## Screening crystals of three elements by minimum direct gap

Which of 12 crystals of three elements has a minimum direct gap of 1.25 eV, within 0.20 eV? I calculate the minimum direct gap with PBE0 in VASP, one candidate at a time. The crystal structures used here had already been relaxed with PBE.

The table below gives the mean atomic mass of each candidate, which is known in advance.

| candidate | structure | mean atomic mass (u) |
|---|---|---|
| MgZn2O3 | P6_3mc | 33.84 |
| HfGe2N4 | P2_1/m | 54.25 |
| RbScF4 | P4/mbm | 34.40 |
| TiSi2O6 | C2 | 22.23 |
| ScInN2 | P4/mmm | 46.95 |
| Hg5Te3Se2 | I-4m2 | 154.37 |
| ZrTiO4 | P2_1/m | 33.85 |
| YAlO3 | R32 | 32.78 |
| Mg2Zr3O8 | P6_3mc | 34.64 |
| InCuO2 | P6_3/mmc | 52.59 |
| ScAlN2 | P4/mmm | 24.99 |
| CuAgCl2 | P3m1 | 60.58 |

Among crystals of three elements, a higher mean atomic mass mostly goes with a smaller minimum direct gap, as earlier results show. This tells me which candidate to try.

My first calculation is for RbScF4, and it gives 9.30 eV.

The result lies above the target. Next I take Hg5Te3Se2, with a higher mean atomic mass of 154.37 u, and obtain 0.44 eV.

The result lies below the target. Next I take CuAgCl2, with a lower mean atomic mass of 60.58 u, and obtain 2.75 eV.

If the results so far and the search rule are right, the wanted crystal has a mean atomic mass between 60.58 u and 154.37 u. I find no untried candidate in that range, so I end the search here. The closest I got was Hg5Te3Se2, at 0.44 eV, against a target of 1.25 eV.